**Target band gap of Al3As2P (I-4m2): determination of the required strain along [100] under uniaxial stress**

Sought is the strain along [100] under uniaxial stress at which Al3As2P (I-4m2) has a band gap of 1.381 eV, within 0.010 eV. Calculations with PBE in GPAW are used. Calculations can be carried out only at -2.25, -1.5, -0.75 and 0 %.

The calculation at 0 % yields 1.518 eV.
With the end of the range already tried and found too high, the remaining settings all lay on one side. Of these, -1.5 % was chosen next. It gave 1.387 eV.
The target of 1.381 eV is thus met within the tolerance, and the search is concluded after two runs.